For Ni2Pt2Si3Ge (Pm), we look for the strain along [001] under uniaxial stress that brings the density to 9.718 g/cm³, within 0.006 g/cm³. The runs are done with PBE in VASP. Runs can only be done at 0, +1.2, +2.4 and +3.6 %. Nothing in between is available.

A first run at 0 % gives a value of 9.760 g/cm³.

So far the result is too high. It is known that stretching a crystal usually lowers its density. This points to +1.2 % as the next setting, and it gives 9.717 g/cm³. This lies within the tolerance, and the search ends.